Target: an electron affinity of 4.96 eV, within 0.06 eV, for one of 12 films that contain phosphorus. Calculations are done one at a time with HSE06@PBE in GPAW 26.7.0. Geometries come from an earlier relaxation with PBE. The table below gives the band gap of the candidates as found in earlier calculations.

```
candidate             crystal structure                   film  band gap (eV)
B3SbP2(11-20)                      P3m1                  8.5 Å           0.81
BP(11-20)                      wurtzite                  8.0 Å           1.92
AlGa2P3(11-20)                     P3m1                  3.9 Å           2.78
Ga6AsP5(100)                         C2                 11.8 Å           1.74
MgGeP2(110)                       I-42d                  8.2 Å           1.76
GaBP2(11-20)                       P3m1                  5.3 Å           0.75
Al2Ga2SbP2N(11-20)                    –  8 Å, N at the surface           2.00
B2PN(11-20)                        P3m1                  5.8 Å           1.61
AlP(110)                    zinc blende                  5.8 Å           1.12
K2Pb2SbP(11-20)                    P3m1                  4.4 Å           1.26
Al2GaP3(11-20)                     P3m1                  5.8 Å           1.23
AlGa2In3As3P3(10-10)               P31m                 12.3 Å           1.60
```

Among films that contain phosphorus, a larger band gap mostly goes with a smaller electron affinity, according to earlier results. The choice follows this. For AlGa2In3As3P3(10-10), taken first, the electron affinity is 3.71 eV. To bring the value up, GaBP2(11-20) is chosen (band gap 0.75 eV, smaller). Result: 4.99 eV. Close enough to 4.96 eV, so this crystal is the answer. Stopped after two runs.